## Tuning the minimum direct gap of TiBr2 (single layer) by strain along a shortest lattice vector under uniaxial stress

Target: minimum direct gap of TiBr2 (single layer) equal to 0.418 eV, within 0.009 eV. The strain along a shortest lattice vector under uniaxial stress needed is found from r2SCAN calculations in VASP 6.6.1. Runs are possible only at the following settings: -1.2, 0, +1.2 and +2.4 %.

Run 1, at 0 %: 0.477 eV. The value is above the target. A second run at +1.2 % is made to find the direction and gives 0.416 eV. This falls within the tolerance, so no further settings were tried. Interpolation between the runs puts the exact value of 0.418 eV at about +1.16 %.